Search among crystals of space group Pmc2_1 for a crystal with a given formation energy

The aim is to find, among 13 crystals of space group Pmc2_1, a crystal whose formation energy is within 0.100 eV/atom of −0.673 eV/atom. Each candidate is calculated in turn with PBEsol in VASP 6.6.1. From earlier calculations, the candidates have the following mean nearest-neighbour distances.

```
candidate,mean nearest-neighbour distance (Å)
AlGaAsN,2.068
TiWSi2,2.484
Ru2SiP,2.382
AlGaBi2,2.738
NbGaO4,1.832
TiSiO4,1.683
HfVB2,2.056
GaAlP2,2.357
ScWSiGe,2.572
Hg2TeSe,2.706
Pt4Si3Ge,2.433
Ni2SiGe,2.292
ZrSiO4,1.754
```

Among crystals of space group Pmc2_1, a larger mean nearest-neighbour distance has mostly gone with a higher formation energy in earlier results. The choice is guided by this.

1. We start with ScWSiGe, whose formation energy comes out as −0.292 eV/atom.
2. Since the result is too high, we turn to a smaller mean nearest-neighbour distance and take Pt4Si3Ge (2.433 Å). It gives −0.675 eV/atom.

This crystal matches the target of −0.673 eV/atom within tolerance and is the one sought, found after two runs.